Which of 11 crystals that contain silicon has a maximum zone-centre phonon frequency without LO shift of 906 cm⁻¹, within 20 cm⁻¹? The maximum zone-centre phonon frequency without LO shift is calculated with PET-OMat-S in UPET 0.3.1, one candidate at a time.

Each candidate has a mean nearest-neighbour distance from earlier calculations. These are listed below.

| candidate | mean nearest-neighbour distance (Å) |
|---|---|
| TiSi4C5 (P3m1) | 1.91 |
| CaCoNiSi2 (I-4m2) | 2.45 |
| Ti3Co3SiGe2 (P-62m) | 2.45 |
| CdAgAuSiSe4 (I-4) | 2.46 |
| Zr3TiAl3Si (Pm) | 2.84 |
| SiO2 (C222_1) | 1.62 |
| Mn2ReSi (Heusler) | 2.49 |
| Nb2SiC (Pmmn) | 2.26 |
| MgV2SiO8 (Amm2) | 1.73 |
| LaSi2 (P4_132) | 2.64 |
| Si3Sn (P-3m1) | 2.43 |

The choice of the next candidate follows a trend from earlier results for crystals that contain silicon: where the mean nearest-neighbour distance is larger, the maximum zone-centre phonon frequency without LO shift is mostly lower.

1. The first candidate is Nb2SiC. Its maximum zone-centre phonon frequency without LO shift comes out as 684 cm⁻¹.
2. Below target, so the next candidate is TiSi4C5, with a smaller mean nearest-neighbour distance of 1.91 Å. It gives 871 cm⁻¹.
3. The last two results define a straight line that reaches the target at a mean nearest-neighbour distance of about 1.84 Å. The next candidate, MgV2SiO8 (1.73 Å), gives 908 cm⁻¹.

The crystal meets the criterion, so no further candidate is needed. Total: three runs.